Share of Zn replaced by Hg required for a target lattice parameter a in ZnS (zinc blende)

At which share of Zn replaced by Hg does the lattice parameter a of ZnS (zinc blende) come to 5.61 Å, within 0.03 Å? Calculations with SCAN+rVV10 in VASP answer this. Runs are possible at 0, 25, 50, 75 and 100 % and at no other setting.

At 0 %, the first calculation gives 5.37 Å. The starting setting sat at the edge of what is available, and the value it produced is too low. That leaves only settings on one side. Running 25 % next gives 5.48 Å. A straight line through the last two runs reaches the target at about 55 %. The nearest available setting is 50 %, which gives 5.61 Å. This meets the tolerance, and no further runs are needed.

The following table gives each run in turn, in the same order as the calculations were done.

| share replaced (%) | a (Å) |
|---|---|
| 0 | 5.37 |
| 25 | 5.48 |
| 50 | 5.61 |